## Setting the change in volume per atom of CdPbTe2 (P3m1) by varying the pressure

The aim is a change in volume per atom of −5.388 % for CdPbTe2 (P3m1), within 0.200 %. The pressure required is searched for with LDA in GPAW. Calculations are available for 0.5, 1, 1.5 and 2 GPa only.

The search is started at 1 GPa, which gives −2.818 %. With the value too high and only one run available, the direction is unknown. A second run is therefore made at 1.5 GPa, giving −4.098 %. The target is estimated at about 2.00 GPa by a straight line through the last two points. A run at 2 GPa, the nearest available setting, gives −5.313 %. The target of −5.388 % is met within the tolerance, and the search is stopped.

Each run described above is listed in the table, in order of execution.

| pressure (GPa) | change in volume (%) |
|---|---|
| 1 | −2.818 |
| 1.5 | −4.098 |
| 2 | −5.313 |